We wish to determine the pressure that brings the volume per atom of Ba2SrTi3O9 (Cmmm) to 12.298 Å³, to within 0.050 Å³. The calculations are made in the chgnet package with CHGNet 0.3.0. The available settings are limited to 0, 4, 8, 12 and 16 GPa, and the answer must be sought among these.

At 16 GPa, the calculated value is 11.854 Å³. The value so far is too low. We know that pressure lowers the volume per atom, so the next setting to try is 8 GPa. It gives 12.283 Å³. The value agrees with the target of 12.298 Å³ within the tolerance, which concludes the search after two runs.